This search looks for the pressure that gives Cd2SeS (P3m1) a mean nearest-neighbour distance of 2.548 Å, to within 0.001 Å. Each run is a PBEsol calculation in VASP. Calculations are available only at 0, 0.5, 1, 1.5 and 2 GPa.

The first run, at 0 GPa, gives 2.555 Å. So far the value was too high. The search moved to 0.5 GPa because pressure usually brings the atoms closer together. This run gave 2.547 Å. This is within the tolerance, and the search ended. Exactly 2.548 Å would lie at about 0.438 GPa, interpolated between the runs.